**Tuning the electron affinity of Li2ScInO4 (I-4m2) by thickness of a film with (100) faces**

At which thickness of a film with (100) faces does the electron affinity of Li2ScInO4 (I-4m2) reach 2.129 eV, within 0.007 eV? Calculations with HSE06 in the unnamed code answer this. Geometries were taken from a prior relaxation with PBEsol. Runs are available only at 4.2, 6.4, 8.5 and 10.6 Å.

At 4.2 Å, the first result is 2.321 eV.
With the extreme setting, the first result was too high. The search therefore continued on the one remaining side with 8.5 Å, which gave 2.116 eV.
With the target between the values at 4.2 Å and 8.5 Å, the run at 6.4 Å comes next and gives 2.134 eV.
This lies within the tolerance of the target, so the search ends.